This search asks at which biaxial strain in the (0001) plane Si5GeSnC5 (R3) reaches a density of 4.471 g/cm³, within 0.020 g/cm³. VASP 6.6.1 with MS2 supplies the values. Only the settings -2, -1, 0, +1 and +2 % are available for a run, and the search stays within them.

At 0 %, the first calculation yields 4.314 g/cm³.

At this point the value is too low. The next run uses -1 %, because stretching a crystal usually lowers its density, and it gives 4.391 g/cm³.

A linear estimate gives about -2.0 %. Since -2 % is the nearest available setting, we run it and get 4.468 g/cm³.

The result falls within the tolerance, which completes the search.